Which of these 12 films that contain gallium has an ionisation energy of 7.2 eV, to within 0.1 eV? To find out, we calculate the ionisation energy for one candidate at a time, using PBEsol in SIESTA 5.4.2.

Earlier calculations give us the band gap of every candidate. These values are collected in the following table.

| candidate | crystal structure | film | band gap (eV) |
|---|---|---|---|
| AlGa4SbAs4(010) | Cm | 4.1 Å | 1.57 |
| GaInBiSb(11-20) | R3m | 9.1 Å | 0.48 |
| Ga3Sb2As(110) | Cmc2_1 | 4.1 Å | 1.62 |
| Sc3GaIn2N6(010) | C2/m | 9.6 Å | 0.69 |
| GaBN2(11-20) | R3m | 5.8 Å | 2.16 |
| Ga3InSbAs3(010) | Cm | 10.4 Å | 0.71 |
| Ga5As2P3(110) | – | 10 Å, As at the surface | 0.77 |
| Al3GaO6(100) | – | 12 Å, Ga at the surface | 3.66 |
| Ga3InN4(010) | Cm | 8.2 Å | 1.21 |
| GaIn4As4P(11-20) | R3m | 6.3 Å | 0.43 |
| GaInSbAs(11-20) | R3m | 4.4 Å | 1.39 |
| AlGa2P3(100) | I-4m2 | 7.7 Å | 1.18 |

Earlier results for films that contain gallium show that those with a larger band gap mostly have a higher ionisation energy as well. We can use this to guide our choice among the candidates.

We start with Ga3InSbAs3(010), whose ionisation energy comes out as 4.8 eV. Too low. So the next pick has a larger band gap. Al3GaO6(100), with 3.66 eV, gives 7.2 eV. The calculation for Al3GaO6(100) gives 7.2 eV, which is close enough to 7.2 eV. We are done after two runs.